For MgZn3Te4 (Amm2), I searched for the biaxial strain in the (001) plane that sets its mean nearest-neighbour distance to 2.6716 Å, within 0.0009 Å, using r2SCAN in GPAW 26.7.0. Only the following settings could be computed: -0.75, 0, +0.75 and +1.5 %.

I began with 0 %, which gives 2.6597 Å.

So far the value was too low. It is well established that stretching a crystal usually moves its atoms apart, so the next setting to try was +1.5 %, and it gave 2.6711 Å.

That result lies within the tolerance, so two runs were all it took.